# Tuning the mean nearest-neighbour distance of Co8PdRu (P2/m) by biaxial strain in the (010) plane

At which biaxial strain in the (010) plane does the mean nearest-neighbour distance of Co8PdRu (P2/m) reach 2.4351 Å, within 0.0020 Å? We answer this with calculations using PBEsol in the unnamed plane-wave code. Runs can be done at -3, -2, -1 and 0 %, and at no other setting.

Run 1 is at -2 % and gives 2.4037 Å. At this point the result is too low. It is known that stretching a crystal usually moves its atoms apart. Applying this, the next setting is -1 %, and the run gives 2.4187 Å. The linear estimate from the last two runs is about +0.1 %. At 0 %, the nearest available setting, the result is 2.4337 Å. The result meets the target of 2.4351 Å within the tolerance. The search stops here.